Strain along [11-20] under uniaxial stress as a means to set the mean nearest-neighbour distance of Ge (P6_3/mmc)

The question is at which strain along [11-20] under uniaxial stress the mean nearest-neighbour distance of Ge (P6_3/mmc) reaches 2.4445 Å, within 0.0010 Å. Calculations with PBEsol in VASP answer it. Runs are available only at -2.25, -1.5, -0.75 and 0 %.

The first setting is −2.25 %. It gives 2.4317 Å. The result so far is too low. Since stretching a crystal usually moves its atoms apart, the next setting is −1.5 %. It gives 2.4383 Å.

A straight line through the last two runs reaches the target at about −0.80 %. The nearest setting available is −0.75 %. It gives 2.4451 Å. The result is close enough to the target. The search took three runs.